The band gap of KBrO3 (R3m) should reach 5.57 eV within 0.02 eV. The thickness of a film with (11-20) faces is varied to find the point. Method: HSE06, program: the unnamed code. Structures come from an earlier relaxation with PBE. The choice is limited to 9.1, 12.1, 15.1 and 18.1 Å. Runs at other settings are not possible.

At 12.1 Å, the first calculation gives 5.78 eV.

Above target. With one point the trend is unknown, so 9.1 Å is tried next. Result: 5.89 eV.

Wrong direction. Next: 15.1 Å, on the opposite side. Result: 5.64 eV.

The change was in the right direction. A further step to 18.1 Å gives 5.58 eV.

The target was 5.57 eV. This result is within the tolerance. No further runs are needed.